The question addressed is which of 10 crystals of the WC type has a maximum zone-centre phonon frequency without LO shift of 223.36 cm⁻¹, within 8.00 cm⁻¹. The maximum zone-centre phonon frequency without LO shift is calculated one candidate at a time with PET-OMat-S in UPET.

Values of volume per atom from earlier calculations are given below for each candidate.

```
candidate,volume per atom (Å³)
ZrSe,20.2
VSe,16.0
HfV,18.3
WGe,15.9
WSi,14.9
NbAl,17.5
WC,10.6
AlRu,14.1
RuMo,14.7
LiPt,13.9
```

Among crystals of the WC type, a larger volume per atom has mostly been found together with a lower maximum zone-centre phonon frequency without LO shift in earlier results. The choice of the next candidate is guided by this.

A first calculation was made for WSi, giving 400.11 cm⁻¹. The last result lies above the target, which points to a crystal with a larger volume per atom. HfV, at 18.3 Å³, produces 227.16 cm⁻¹. This is the crystal that was looked for, and no further candidates are examined. In total, two runs were required.